### Finding the share of Pt replaced by Co that gives FeNiPt2 (Pmm2) a target density of states near the Fermi level

Using GPAW 26.7.0 at the PBEsol level, we search for the share of Pt replaced by Co that brings the density of states near the Fermi level of FeNiPt2 (Pmm2) to 0.949 states/eV per atom within 0.002 states/eV per atom. Runs are available at 0, 25, 50, 75 and 100 % and at no intermediate values.

A first calculation at 0 % returns 0.899 states/eV per atom. An initial calculation at the limit of the range gave a value below the target. Only settings in one direction are therefore left, and 25 % follows with 0.943 states/eV per atom. Since the previous step did not go far enough, 75 % is tried and returns 1.044 states/eV per atom. The results at 25 % and 75 % bracket the target. At 50 %, between them, the value is 0.953 states/eV per atom. The search ends without a match. Results for 25 % and 50 %, which are adjacent settings, bracket the target of 0.949 states/eV per atom, but both fall outside the tolerance. Of the two, 50 % comes closest at 0.953 states/eV per atom. Linear interpolation places the target near 40 %.